Goal: find which of 12 crystals of three elements comes to a bulk modulus of 188 GPa, within 9 GPa. I ran MACE-MPA-0 in MACE 0.3.16, one candidate after another.

From earlier calculations I have the volume per atom for every candidate:

```
candidate  structure  volume per atom (Å³)
Mn2Ni5Pt        Cmmm                12.158
VCd2Rh       Heusler                17.511
Cr3MoSi4          R3                13.216
CoPtSi            Pm                12.986
TaNb2C3         Cmmm                11.349
ZrNbRu2       P4/mmm                16.896
In3Ru2Pb        Pmma                22.354
CoPtSi4       P4/mmm                14.551
Co6NiPt         Pmm2                11.640
Si3Sn3Pb4         Cm                32.375
LuGaPb          Imma                25.259
Hf3Ti2C5        Immm                11.732
```

Among crystals of three elements, a larger volume per atom has mostly gone with a lower bulk modulus in earlier results, so I let that guide which candidate to try. The first candidate is In3Ru2Pb, and its bulk modulus comes out as 87 GPa. Too low. I moved to CoPtSi4, whose volume per atom is smaller at 14.551 Å³, and got 154 GPa. To bring the value up I chose Mn2Ni5Pt, with a smaller volume per atom (12.158 Å³). It gives 192 GPa. This crystal is the match, and the search is finished after three runs.